At which biaxial strain in the (0001) plane does V2AlC (P6_3/mmc) reach a mean nearest-neighbour distance of 2.205 Å, within 0.001 Å? We answer this with PBE calculations in VASP. Runs can only be done at -2, -1, 0, +1 and +2 %.

A first run at 0 % returns 2.199 Å.
It is known that stretching a crystal usually moves its atoms apart. As the current value is too low, the search moves to +1 % and obtains 2.205 Å.
Since this falls within the tolerance, no further run is needed.